Goal: find the biaxial strain in the (10-10) plane that brings the strain normal to the plane of NbMo3N4 (P-6m2) to 1.4 % within 0.1 %, using r2SCAN calculations in VASP. The settings open to me are -2, -1, +1 and +2 %. Nothing in between can be run.

The first run, at +1 %, gives -0.7 %. The value so far is too low. Since a crystal that is stretched in a plane usually gets thinner across it, I moved to -2 %, which gave 1.4 %. The result is within tolerance of the target, so no further runs are needed. Total: two runs.